## Screening crystals of space group R-3m for a target maximum zone-centre phonon frequency without LO shift

Which of 13 crystals of space group R-3m has a maximum zone-centre phonon frequency without LO shift of 491.65 cm⁻¹, within 20.00 cm⁻¹? The candidates are calculated one by one with PBEsol in GPAW. For each candidate, the mean nearest-neighbour distance has been obtained in earlier calculations. These values are as follows.

```
candidate  mean nearest-neighbour distance (Å)
LuAgO2                                  2.0874
BaCdC2O6                                1.5527
CsIF2                                   2.3255
SrMgSe2                                 2.8571
YOF                                     2.2962
Ca2PCl                                  2.8525
NaLaS2                                  2.8927
CsScSe2                                 2.9163
NaAs3                                   2.4448
MgZnO2                                  2.1124
ScTlSe2                                 2.8300
MgZnSe2                                 2.6628
NaAgBr2                                 2.8793
```

In earlier results for crystals of space group R-3m, the mean nearest-neighbour distance and the maximum zone-centre phonon frequency without LO shift mostly move in opposite directions: a larger mean nearest-neighbour distance goes with a lower maximum zone-centre phonon frequency without LO shift. This is used to select candidates.

The search begins with SrMgSe2, which gives 253.13 cm⁻¹. As the value falls short of the target, the next candidate is chosen with a smaller mean nearest-neighbour distance. This is NaAs3 (2.4448 Å), which yields 342.42 cm⁻¹. The result lies below the target. Moving to a smaller mean nearest-neighbour distance, the next candidate is YOF, at 2.2962 Å, and it gives 486.61 cm⁻¹. Having reached the target after three runs, the search ends with this crystal.